# Which biaxial strain in the (111) plane gives Li2Zn3Te4 (P-43m) the wanted mean nearest-neighbour distance

I looked for the biaxial strain in the (111) plane at which the mean nearest-neighbour distance of Li2Zn3Te4 (P-43m) comes to 2.693 Å, within 0.001 Å, using PET-MAD-S 1.6 in UPET. We can only run the calculations at -1.6, -0.8, 0, +0.8 and +1.6 %.

At 0 %, the first run gives 2.683 Å. The value so far is too low. Since stretching a crystal usually moves its atoms apart, the next run was +0.8 %, which gave 2.691 Å.

Since the last step helped but not enough, the next setting is +1.6 %, which gives 2.693 Å. This meets the target of 2.693 Å within the tolerance, and the search stops after three runs.